The target is a mean nearest-neighbour distance of 2.0292 Å for ZrO2 (P2_1/c), within 0.0030 Å. The corresponding pressure is located by a sequence of PET-MAD-S 1.6+D3(BJ) calculations in UPET. The available runs are restricted to 0, 4, 8, 12 and 16 GPa, and no intermediate settings can be computed.

A first calculation at 0 GPa gives 2.0861 Å. The current value is too high. It is known that pressure usually brings the atoms closer together. The search therefore moves to 4 GPa, which yields 2.0688 Å.

Linear estimation from the last two results places the target near 13.2 GPa. The closest setting available is 12 GPa, where the value is 2.0409 Å. A straight line through the last two runs reaches the target at about 15.4 GPa. The nearest available setting, 16 GPa, gives 2.0301 Å. The target, 2.0292 Å, is thus reached within the tolerance after four runs.